The aim here is to find the biaxial strain in the (0001) plane at which CoPtO2 (R-3m) has a maximum zone-centre phonon frequency without LO shift of 764.30 cm⁻¹, within 0.80 cm⁻¹, using HSE06 calculations in the unnamed code. Only the settings -1.2, 0, +1.2 and +2.4 % are available for runs in this workflow.

We start at +1.2 %, which gives 770.33 cm⁻¹.

The result exceeds the target. To establish the direction, a further run is made at +2.4 %, returning 764.45 cm⁻¹. With this value inside the tolerance, the workflow finishes.